Target: an ionisation energy of 5.383 eV, within 0.090 eV. Candidates: 9 films with (100) faces. Method: HSE06 in VASP, one candidate per run. Before these calculations, all structures had been relaxed with PBE. Each candidate has a band gap from earlier calculations. These are listed below.

```
candidate       crystal structure             film  band gap (eV)
In3AsP2(100)                I-4m2            4.3 Å          2.373
In3SbP2(100)                 Imm2            8.7 Å          1.712
Pb5Te2Se3(100)               C2/m           19.4 Å          1.032
VAlO4(100)                  I-4m2            7.4 Å          2.734
SiGe(100)                    Pnma  9.8 Å, H-capped          1.379
MgCd4TeS4(100)              I-4m2            8.6 Å          1.953
Cs2CdCl4(100)              I4/mmm           10.8 Å          4.435
Na6PbO5(100)                 I4mm           11.7 Å          0.826
SrBiBrO2(100)                Cmcm            5.9 Å          3.573
```

For films with (100) faces, earlier results link a larger band gap to a higher ionisation energy in most cases. Candidates are chosen with this in mind.

First, Na6PbO5(100) is calculated. Result: 4.150 eV.

Below target, so the next candidate is MgCd4TeS4(100), with a larger band gap of 1.953 eV. It gives 5.768 eV.

The last two results define a straight line that reaches the target at a band gap of about 1.685 eV. The next candidate, In3SbP2(100) (1.712 eV), gives 5.380 eV.

With 5.380 eV, In3SbP2(100) meets the target. The search ends after three runs.